## Which of the crystals of three elements has the shear modulus we want?

Among 11 crystals of three elements, we want one whose shear modulus comes to 149 GPa, within 5 GPa. The calculations use PET-OMat-S in UPET, one candidate at a time.

Here is the mean nearest-neighbour distance for each candidate, as found in earlier calculations:

| candidate | structure | mean nearest-neighbour distance (Å) |
|---|---|---|
| Al2Ni3Pt3 | Pmmm | 2.58 |
| Zr3Ti2Al | R32 | 3.01 |
| InNi2Cu | P-6m2 | 2.51 |
| Li2AlPd | F-43m | 2.64 |
| Mn3Ga2Fe3 | C2/m | 2.52 |
| NdSn2Pb | P4/mmm | 3.42 |
| MnCoB2 | Pmn2_1 | 1.97 |
| Al6As5P | Cm | 2.44 |
| CuInS2 | P-4m2 | 2.37 |
| SrCuSb | half-Heusler | 2.94 |
| HfTi4N5 | I4/m | 2.11 |

To choose well, we use what earlier results show for crystals of three elements, namely that a larger mean nearest-neighbour distance mostly comes with a lower shear modulus. We start with Al2Ni3Pt3. Its shear modulus comes out as 81 GPa. Since the result is too low, the next candidate should have a smaller mean nearest-neighbour distance. We take MnCoB2 (1.97 Å) and get 149 GPa. This is the one we were after, with the target of 149 GPa met, and the search ends after two runs.